Which of 9 crystals that contain silicon reaches a density of 4.913 g/cm³, within 0.200 g/cm³? Candidates are calculated one after another with PBE in the unnamed plane-wave code.

Candidates and their mean atomic mass, known beforehand:

```
candidate    structure  mean atomic mass (u)
Si3O2             P4mm                  23.3
TaSi5           P6/mmm                  53.6
Mg2Si3N         P6/mmm                  24.5
CsSi3            P-3m1                  54.3
W2Si            P4/nmm                 131.9
BaSi2C2           Cmmm                  43.5
RbSi2           I4_1md                  47.2
Si3Bi2TeSe2       P3m1                  98.5
SiPb         rock salt                 117.6
```

For crystals that contain silicon, earlier results link a higher mean atomic mass to a higher density in most cases. This trend guides which candidate comes next. Candidate one, Mg2Si3N, yields 1.621 g/cm³. The value is too low. CsSi3, whose mean atomic mass is higher at 54.3 u, gives 3.314 g/cm³. The result is below target. Next is Si3Bi2TeSe2, with a higher mean atomic mass of 98.5 u, giving 6.205 g/cm³. The search rule, applied to the data collected, narrows the required mean atomic mass to between 54.3 u and 98.5 u. None of the candidates still untested lies inside these limits. Si3Bi2TeSe2 came closest, with 6.205 g/cm³. The search is therefore stopped without a crystal that meets the target of 4.913 g/cm³.